Tuning the lattice parameter c of Hf5NbCN5 (P3m1) by pressure

I want the pressure at which the lattice parameter c of Hf5NbCN5 (P3m1) reaches 15.56 Å, within 0.01 Å. I calculate it with PBE in the unnamed plane-wave code. I have no settings other than 0, 4, 8 and 16 GPa to work with.

At 0 GPa the result is 15.71 Å. So far the result is too high. I know that pressure usually shortens the lattice parameters. That points to 8 GPa, and there I got 15.56 Å. That meets the target of 15.56 Å, and I end the search.